**Search for a target work function among films with (010) faces that contain silicon**

To identify which of 14 films with (010) faces that contain silicon has a work function of 4.591 eV within 0.060 eV, we compute the work function of individual candidates sequentially with PBEsol in Quantum ESPRESSO.

Earlier calculations provide the mean nearest-neighbour distance for every candidate, as summarised in the following table.

```
candidate,crystal structure,film,mean nearest-neighbour distance (Å)
TiSiGe(010),C2/c,16.7 Å,2.552
WMoSi3Ge(010),Amm2,4.6 Å,2.528
HfTiSi2(010),Pmc2_1,5.1 Å,2.498
Ti2SiGe(010),P-6m2,5.2 Å,2.508
TiCoSi4(010),Amm2,6.9 Å,2.350
NiSi(010),Pmmn,4.9 Å,2.296
ZrSi(010),Cmcm,14.8 Å,2.623
TiPtSi2(010),P2_1/m,7.4 Å,2.455
La2HgSi2Pb(010),Imm2,6.8 Å,2.773
TiPdSi2(010),Pmc2_1,9.5 Å,2.414
TiNbSi4(010),Amm2,3.5 Å,2.462
Mo2Si3Ge(010),Amm2,4.6 Å,2.516
ZrTiSi4(010),P-1,5.0 Å,2.468
CoNiSiGe(010),Pmn2_1,15.8 Å,2.288
```

The choice of the next candidate is informed by earlier results for films with (010) faces that contain silicon, in which the work function tends to be smaller where the mean nearest-neighbour distance is larger.

The initial candidate, Ti2SiGe(010), returns a work function of 3.879 eV. The result being too low, the search proceeds to TiCoSi4(010), whose mean nearest-neighbour distance of 2.350 Å is smaller. It returns 4.591 eV. Its result meets the target of 4.591 eV, so this is the crystal that was looked for.